At what biaxial strain in the (001) plane does HfSi2GeO8 (Imm2) reach a mean nearest-neighbour distance of 1.7996 Å, within 0.0006 Å? I addressed this with a series of PET-MAD-S 1.6+D3(BJ) calculations in UPET. Calculations can be carried out only at the following settings: -2, -1, 0, +1 and +2 %.

My first run used −2 % and gave a value of 1.7899 Å. It is known that stretching a crystal usually moves its atoms apart. As my value so far was too low, I moved to −1 %, where the calculation gave 1.7934 Å. From a linear estimate through the last two points, the target should lie at roughly +0.8 %. I chose +1 % as the nearest available setting, which gave 1.7996 Å. This lies within the tolerance around the target of 1.7996 Å, so I ended the search after three runs.